There are 8 crystals of space group P2_1 that contain nitrogen to choose from. We want one whose band gap is 3.0 eV, within 0.1 eV, and we calculate one candidate at a time with r2SCAN in the unnamed plane-wave code.

For every candidate, the formation energy is already known from earlier calculations. Here they are.

\begin{tabular}{lr}
\hline
candidate & formation energy (eV/atom) \\
\hline
ZnTeH4N2 & -0.2284 \\
Mg2SiGeN4 & -1.0466 \\
HfSiN2O & -1.9912 \\
ZrSiN2O & -1.9518 \\
ZnH4SeN2 & -0.2993 \\
Mg2SiSnN4 & -0.9023 \\
TiSiN2O & -1.8929 \\
SiGeN2O & -1.2404 \\
\hline
\end{tabular}

Among crystals of space group P2_1 that contain nitrogen, a higher formation energy has mostly gone with a smaller band gap in earlier results. This helps us decide which candidate to try.

The search opens with ZnTeH4N2, whose band gap turns out to be 2.8 eV. Too low. To bring the value up, we move to a lower formation energy. The next candidate is ZnH4SeN2 with −0.2993 eV/atom, and it gives 3.0 eV. We are now within the tolerance, so this is the crystal the search was meant to find.